The density of 13 crystals that contain arsenic is calculated one candidate at a time, with PET-OMat-S in UPET, until one comes within 0.1 g/cm³ of 4.5 g/cm³.

The following table gives the known mean atomic mass of every candidate.

```
candidate     structure  mean atomic mass (u)
Al4SbAs2P          Amm2                 51.31
Ga5InAs3P3           Pm                 65.09
AlIn2SbAs2         P3m1                 88.04
YAlAsP             Pmm2                 55.45
Al6Sb3AsP2         Pmm2                 55.34
AlGaAsN      I2_12_12_1                 46.41
AlIn4As3P2        I-4m2                 77.30
Sc3AlGa4As8          Pm                 65.01
CoAs2            P2_1/c                 69.59
CsLaAs             Imm2                115.58
AlGa2As3             R3                 65.20
Cd2SiGeAs4          I-4                 78.15
NiAgAsBr            R3m                 80.35
```

Previous results for crystals that contain arsenic show mean atomic mass and density rising together in most cases, those with a higher mean atomic mass having a higher density. This was used to direct the search. YAlAsP is calculated first and gives 3.4 g/cm³. The value falls short of the target. The next candidate therefore has a higher mean atomic mass: AlIn4As3P2, at 77.30 u, which gives 4.7 g/cm³. The result lies above the target, so CoAs2, whose mean atomic mass is lower at 69.59 u, is calculated next. It yields 7.4 g/cm³. The result for CoAs2 moved away from the target, contrary to the rule of thumb, so the mean atomic mass does not alone determine the outcome. The search continues. To lower the result, a candidate with a lower mean atomic mass is selected: Sc3AlGa4As8 (65.01 u), giving 4.2 g/cm³. The straight line through the two latest results indicates a mean atomic mass of about 65.44 u. Among those left, AlGa2As3, at 65.20 u, is nearest. It yields 4.6 g/cm³. As the result lies within the tolerance, the search ended with this crystal.